The task is to tune the biaxial strain in the (0001) plane for TaNbN2 (P-3m1) until its in-plane stress is −10.77 GPa, give or take 2.00 GPa. Each run is a PBE calculation in VASP. The available settings are -2.4, -1.2, +1.2 and +2.4 %. No other values can be run.

The search begins at −2.4 %, where the value is −19.67 GPa. So far the value is too low. Physics helps here: more stretching needs more tensile stress. The next run therefore uses −1.2 % and gives −9.39 GPa. The tolerance is met, and no further run is needed.